We want the share of Zr replaced by Hf at which ZrTaN2 (P-6m2) has a density of 13.240 g/cm³, to within 0.200 g/cm³. To find it we run PBE in the unnamed plane-wave code at several settings. The setup allows runs at 0, 33.3, 66.7 and 100 % and at nothing in between.

A first calculation at 0 % yields 10.982 g/cm³.

With the first run at an end of the range and its value too low, there is just one side left to search. Next in line is 66.7 %, giving 13.217 g/cm³.

Target reached: 66.7 % gives 13.217 g/cm³, close enough to 13.240 g/cm³.